Selecting a crystal with a set band gap from crystals that contain silicon

Task: find which of 9 crystals that contain silicon has a band gap of 4.31 eV, within 0.20 eV. The band gap is calculated for one candidate at a time with r2SCAN in the unnamed code.

The following mean nearest-neighbour distances come from earlier calculations on the candidates.

| candidate | structure | mean nearest-neighbour distance (Å) |
|---|---|---|
| Ti4CoPt3Si8 | Pm | 2.4167 |
| ZrHfSiGe | Pmma | 2.7230 |
| Si3GeSn2 | Cm | 2.4504 |
| Y2SiSnO7 | Cm | 1.8444 |
| LiSiNO | Pca2_1 | 1.7121 |
| Zn2Si2As3P | C2 | 2.3286 |
| Zr2SiGe | Pmmm | 2.7388 |
| Si2Ge3C | P3m1 | 2.1964 |
| SiGePb2O8 | Cmm2 | 1.8873 |

In earlier results on crystals that contain silicon, mean nearest-neighbour distances and band gaps mostly move in opposite directions, a larger mean nearest-neighbour distance going with a smaller band gap. The search relies on this.

Run 1: SiGePb2O8, giving 0.28 eV.

Since the value is too low, the next candidate is LiSiNO, whose mean nearest-neighbour distance is smaller (1.7121 Å). Result: 6.17 eV.

Linear estimate: mean nearest-neighbour distance of about 1.7674 Å. Nearest remaining candidate: Y2SiSnO7 (1.8444 Å), giving 4.42 eV.

With this crystal the target 4.31 eV is met, and the search ends after three runs.